### Searching crystals that contain vanadium for a target formation energy

The aim is to identify one of 10 crystals that contain vanadium with a formation energy of -1.38 eV/atom, accurate to 0.06 eV/atom, and RPBE calculations in SIESTA are carried out candidate by candidate. The table below lists the mean nearest-neighbour distance of each candidate, taken from earlier calculations.

| candidate | structure | mean nearest-neighbour distance (Å) |
|---|---|---|
| VN | rock salt | 2.0762 |
| Ti2Ta2VN5 | I4mm | 2.1168 |
| VAlCd4O8 | P2/m | 2.0330 |
| V2Co | antifluorite | 2.4229 |
| HfNbV2O8 | P2 | 1.9812 |
| V2WGe6 | C222 | 2.6409 |
| Ta2VN3 | P-6m2 | 2.1847 |
| Ti2Nb2VN5 | I4mm | 2.1223 |
| Nb2VN3 | P-6m2 | 2.1833 |
| ZrVSiGe | Pm | 2.5768 |

The choice of candidates was guided by earlier results for crystals that contain vanadium, in which a larger mean nearest-neighbour distance is mostly accompanied by a higher formation energy.

HfNbV2O8 is taken as the first candidate and yields -2.57 eV/atom. The value lies below the target, which points to a candidate whose mean nearest-neighbour distance is larger. For V2Co, with 2.4229 Å, the result is 0.40 eV/atom. Drawing a straight line through the two most recent results places the target at a mean nearest-neighbour distance of roughly 2.1582 Å, which leads to Nb2VN3 (2.1833 Å) and a result of -1.14 eV/atom. Joining the last two results by a straight line suggests a mean nearest-neighbour distance near 2.1460 Å. The nearest remaining candidate is Ti2Nb2VN5, with 2.1223 Å, for which the result is -1.34 eV/atom. This crystal is therefore the one that was sought, and the search ended there.